Which of 16 crystals of space group R-3m reaches a volume per atom of 20.05 Å³, within 0.70 Å³? PBE calculations in the unnamed code test one candidate at a time. The table gives the known mean atomic mass for every candidate.

```
candidate  mean atomic mass (u)
Mn2RuSe4                     75
HfNbF3                       66
B5C2                         11
MgF3                         20
ZnBr                         73
Na3F2                        21
NaBeH2                        9
Mg2Si3                       27
ZnSn2N2                      66
InBi2F3                      98
Ca2F3                        27
Y3Si2F                       57
TaWC2                        97
Cu                           64
GaInTe3                     113
Zr2In3                      105
```

For crystals of space group R-3m, earlier results suggest that the volume per atom is mostly larger where the mean atomic mass is higher, so the choice follows the mean atomic mass. First up is Zr2In3, at 24.17 Å³. The result is too high. Next comes TaWC2, whose mean atomic mass is lower (97 u). It gives 10.83 Å³. A straight line through the two latest results reaches the target at a mean atomic mass of about 103 u. Next is InBi2F3, the closest left at 98 u, giving 19.79 Å³. This crystal is the one the search was looking for.